### Setting the mean nearest-neighbour distance of CoRuSi4 (R-3m) by pressure

For CoRuSi4 (R-3m), which pressure gives a mean nearest-neighbour distance of 2.261 Å within 0.004 Å? Calculations with MACE-MPA-0 in MACE answer this. Runs are possible at 0, 5, 10 and 20 GPa only.

At 0 GPa, the first calculation gives 2.333 Å.

The value so far is too high. Since pressure usually brings the atoms closer together, the next setting is 10 GPa. It gives 2.294 Å.

A linear estimate puts the target near 18.5 GPa. The run at 20 GPa, the nearest available, gives 2.262 Å.

This falls within the tolerance, and the search is done.